We want the density of states near the Fermi level of WSiGe (Cmmm) to be 0.119 states/eV per atom, give or take 0.004 states/eV per atom. The setting we change is the biaxial strain in the (001) plane. Each run is an r2SCAN calculation in VASP. Before these calculations, the structures had been relaxed with PBE. The calculations can be done at -2.4, -1.2, 0, +1.2 and +2.4 %. No other settings are available.

First run: at 0 %, we get 0.142 states/eV per atom.

That is too high. One run does not tell us which way to go, so we try a second setting, -1.2 %. It gives 0.121 states/eV per atom.

The search ends here, after two runs, since this result meets the target within the tolerance.